# ZrTiO4 (P2/c): finding the right thickness of a film with (001) faces for a target ionisation energy

Take ZrTiO4 (P2/c). Which thickness of a film with (001) faces gives it an ionisation energy of 5.964 eV, to within 0.004 eV? We'll find out by running PBE+U in SIESTA 5.4.2. The choices are 5.1, 7.6, 10.2 and 12.7 Å. Those are the only settings we can run.

We start at 7.6 Å. That gives 5.893 eV. The value is too low. To see which way it moves, we need a second run. At 5.1 Å it's 5.962 eV. That is within the tolerance. We stop here.